### Search over pressure for a set change in volume per atom in GaInO3 (C2/m)

For GaInO3 (C2/m), the pressure is varied until the change in volume per atom comes within 0.20 % of −1.47 %. All runs use PET-OMAD-S in UPET. Only 2, 4, 6 and 8 GPa can be used as settings.

First run: −2.62 % at 4 GPa. The result is too low. With only one point, the direction is unknown. A second run at 6 GPa gives −3.84 %.

A linear estimate from the last two runs puts the target near 2.1 GPa. The run is made at 2 GPa, the closest available setting. The result is −1.35 %. This is within the tolerance of the target. The search ends.